**Selecting from crystals of space group Imm2 by density**

Which of 9 crystals of space group Imm2 has a density of 5.57 g/cm³, within 0.10 g/cm³? The density is calculated with MACE-MPA-0+D3(BJ) in MACE 0.3.16, one candidate at a time.

Each candidate comes with a known mean atomic mass:

| candidate | mean atomic mass (u) |
|---|---|
| LaSc3O6 | 37 |
| Ga2InSb3 | 103 |
| Mg2Zn2SiSnO8 | 32 |
| HfGeSn2O8 | 51 |
| Ge2N2O | 38 |
| Al4GaAs5 | 55 |
| KNO2 | 21 |
| Al4GaP5 | 33 |
| Al4GaN5 | 25 |

For crystals of space group Imm2, earlier results show that the density is mostly higher when the mean atomic mass is higher, so the next candidate is chosen with that in mind.

Calculated first, Al4GaN5 gives a density of 3.86 g/cm³.

That lies below the target. Choosing a higher mean atomic mass leads to Al4GaAs5, at 55 u, which gives 4.02 g/cm³.

The value falls short, so the next candidate has a higher mean atomic mass: Ga2InSb3 (103 u), giving 5.61 g/cm³.

This crystal is the one that was looked for, so the search ends here.